At which strain along [0001] under uniaxial stress does the transverse strain of ScAl2BiO6 (R3) reach -0.210 %, within 0.020 %? Calculations with MACE-MPA-0 in MACE 0.3.16 are used to answer this question. Calculations are available only at the following settings: -1.6, -0.8, +0.8 and +1.6 %.

The first run, at -1.6 %, gives 0.244 %. It is well established that a crystal that is stretched in one direction usually shrinks across it. As the current result was too high, the setting -0.8 % was the sensible next choice, and it returned 0.119 %. On a linear estimate from the last two runs, the target lies near +1.31 %. The nearest setting on offer is +1.6 %, with a result of -0.223 %. With this result inside the tolerance, the search is complete after three runs.